To find which of 11 crystals that contain scandium reaches an effective electron mass of 0.852 mₑ (within 0.030 mₑ), I calculated candidates one after the other using r2SCAN in GPAW 26.7.0. These calculations start from structures that had already been relaxed with PBEsol. Earlier calculations already give the band gap of every candidate, listed below.

```
candidate          band gap (eV)
CuScO2 (R-3m)                2.5
ScGaN2 (P3m1)                2.7
CuScO2 (P6_3/mmc)            2.6
ScGa2InO6 (R3)               3.5
ScAl2InO6 (P-3m1)            3.6
LaScO3 (P3m1)                4.0
ScInN2 (I-42d)               2.3
ScBO3 (R-3c)                 4.9
Sc2AlInN4 (Pmmm)             1.3
LuScO3 (P3m1)                4.1
Sc2GaN3 (P-3m1)              1.2
```

To choose, I relied on what earlier results show for crystals that contain scandium: where the band gap is larger, the effective electron mass is mostly larger too. Starting with Sc2GaN3, I got an effective electron mass of 0.411 mₑ. Too low, so I picked CuScO2 (P6_3/mmc), whose band gap of 2.6 eV is larger. Its result was 0.975 mₑ. A linear estimate from the last two results gives a band gap of about 2.3 eV. The nearest candidate still left was ScInN2 (2.3 eV), which gave 0.462 mₑ. A straight line through the last two results puts the target at a band gap of about 2.5 eV. Of the candidates left, CuScO2 (R-3m) comes nearest (2.5 eV), and it gave 0.667 mₑ. Unfortunately, the search ended without finding it. What the results and the search rule point to is a band gap between 2.5 eV and 2.6 eV, and there is no untested candidate left in that range. The closest value was that of CuScO2 (P6_3/mmc), at 0.975 mₑ.